This search concerns ScInO3 (P6_3/mmc). We want its band gap to come to 2.19 eV, within 0.01 eV, by choosing the biaxial strain in the (0001) plane. Each setting is calculated with PBEsol in SIESTA. Settings in between cannot be run. The allowed settings are -0.75, 0, +0.75 and +1.5 %.

At +1.5 %, the first run gives 2.00 eV.

The first run sits at one end of the available settings. Its value is too low. Settings on one side remain to be tried. Next comes 0 %, with a result of 2.19 eV. This value is close enough to the target. No further runs are needed.